Sought: the strain along [110] under uniaxial stress at which the volume per atom of Si (diamond) reaches 20.648 Å³, within 0.030 Å³. This is answered by calculations with rev-vdW-DF2 in VASP. Only the settings 0, +1.5, +3 and +4.5 % can be used for runs.

At 0 %, the first result is 20.291 Å³. The value so far is too low. Since stretching a crystal usually gives it more volume, +3 % was run next. It gave 20.635 Å³. The target is reached within the tolerance, and the search is stopped.